The search covers 13 crystals of four elements. Young's modulus is calculated successively with MACE-MPA-0+D3(BJ) in MACE until a value within 9.00 GPa of 105.34 GPa is found. The formation energy of each candidate is known from earlier calculations:

| candidate | formation energy (eV/atom) |
|---|---|
| HfAl2PbO6 (P4/mmm) | −2.72 |
| Mg2SiGeO6 (C2/m) | −2.54 |
| CaSn3Se2S2 (P4/mmm) | −0.93 |
| HfGe5N4O6 (Cm) | −1.26 |
| HfTi2SnO8 (Imm2) | −3.00 |
| Cs2Pb2Br5Cl (I4/mmm) | −1.58 |
| Al6Sb2As3P (Cm) | −0.32 |
| Li4Ta3NbO12 (R3) | −2.87 |
| LaTaPb2O6 (C2/m) | −2.53 |
| MnPbI2Cl2 (P2/m) | −1.08 |
| BaLaGaO4 (I4mm) | −2.89 |
| Na2TaNbO6 (Fm-3m) | −2.71 |
| Y2ZrHgO6 (P2_1/c) | −2.96 |

Among crystals of four elements, a higher formation energy has mostly gone with a lower Young's modulus in earlier results, and the search uses this.

1. First calculated: Na2TaNbO6, with a Young's modulus of 256.94 GPa.
2. Since the value is above the target, MnPbI2Cl2 is chosen for its higher formation energy (−1.08 eV/atom). Result: 25.05 GPa.
3. A straight line through the last two results puts the target at a formation energy of about −1.64 eV/atom. Of the candidates left, Cs2Pb2Br5Cl comes nearest, at −1.58 eV/atom, and it gives 23.51 GPa.
4. The result for Cs2Pb2Br5Cl moved away from the target, contrary to the rule of thumb. Formation energy is therefore not the only factor. Since the value is below the target, LaTaPb2O6 is chosen for its lower formation energy (−2.53 eV/atom). Result: 101.79 GPa.

The result matches 105.34 GPa, so this crystal is the one sought. The search ends after four runs.